**Selecting a crystal by density from crystals that contain hafnium**

Among 15 crystals that contain hafnium, which one reaches a density of 4.95 g/cm³ within 0.30 g/cm³? PBE calculations in VASP test one candidate at a time. Known values of the mean atomic mass for all candidates:

| candidate | mean atomic mass (u) |
|---|---|
| Hf2S (P4/nmm) | 129.68 |
| Hf3TiN4 (Pm-3m) | 79.92 |
| Hf3H (P6_322) | 134.12 |
| HfH5 (P-62m) | 30.59 |
| Hf5F (P6/mmm) | 151.91 |
| Hf5Te (P4/mmm) | 170.01 |
| Y2HfF (I4/mmm) | 93.83 |
| La3Hf (Fm-3m) | 148.81 |
| Hf4Cl3 (P6/mmm) | 117.19 |
| Mg3Hf (Pmm2) | 62.85 |
| Ce2HfO6 (P-3m1) | 61.64 |
| HfSbH5 (R-3m) | 43.61 |
| HfMoTe5 (P6/mmm) | 130.35 |
| HfBr (zinc blende) | 129.20 |
| HfSi2O6 (C2) | 36.74 |

For crystals that contain hafnium, earlier results link a higher mean atomic mass to a higher density in most cases. The choice of the next candidate follows this trend.

For the first candidate, La3Hf, the density comes out as 7.70 g/cm³.

Too high, so the search moves to a lower mean atomic mass. The choice is Y2HfF, with 93.83 u, which gives 6.33 g/cm³.

Drawing a straight line through the last two results gives a mean atomic mass of about 38.45 u. HfSi2O6, with 36.74 u, lies nearest and yields 3.79 g/cm³.

A straight line through the last two results puts the target at a mean atomic mass of about 62.81 u. Of the crystals left, Mg3Hf comes nearest (62.85 u) and gives 4.79 g/cm³.

With 4.79 g/cm³, Mg3Hf meets the target of 4.95 g/cm³ after four runs.